# Effect of biaxial strain in the (001) plane on the density of InN (rock salt)

Target: a density of 8.65 g/cm³ for InN (rock salt), within 0.01 g/cm³. Setting varied: biaxial strain in the (001) plane. Method: PBEsol in VASP. Only the settings -2.25, -1.5, -0.75 and 0 % can be used here, so any value in between has to be judged from these runs.

We start at −0.75 %. This gives 8.58 g/cm³. At this point the result is too low. It is known that stretching a crystal usually lowers its density. Following that, the next run uses −2.25 %, and the value there is 8.72 g/cm³. A straight line through the last two runs reaches the target at about −1.50 %. The nearest available setting is −1.5 %, which gives 8.65 g/cm³. This falls inside the tolerance, so no further runs are needed. In total the search took three runs.